## Density of BaTiO3 (Amm2) as a function of biaxial strain in the (010) plane

For BaTiO3 (Amm2), the density depends on the biaxial strain in the (010) plane. Using PET-OMat-S+D3(BJ) in UPET, we search for the biaxial strain in the (010) plane that gives 6.04 g/cm³, within 0.01 g/cm³. Consider only -1.5, -0.75, 0, +0.75 and +1.5 %, since runs at any other setting are not possible here.

The run at 0 % returns 5.89 g/cm³.

With the value too low, the next setting is chosen on the side indicated by the fact that stretching a crystal usually lowers its density. This is -0.75 %, and the result is 5.96 g/cm³.

The line through the two most recent results meets the target at roughly -1.61 %. Rounded to an available setting, this is -1.5 %, giving 6.04 g/cm³.

The result is within the tolerance of the target value, so no further run is needed. The search took three runs.